# Biaxial strain in the (001) plane needed for a given Debye temperature in C (diamond)

This search looks for the biaxial strain in the (001) plane at which the Debye temperature of C (diamond) comes to 2156 K, to within 7 K. PBEsol calculations, run in Quantum ESPRESSO. The available settings are -2.4, -1.2, 0, +1.2 and +2.4 %, and no others can be run.

The first calculation, at 0 %, returns 2230 K. Above target. One run does not show which way to go, so +2.4 % is tried next: 2157 K. This is within tolerance of the target, so the search ends.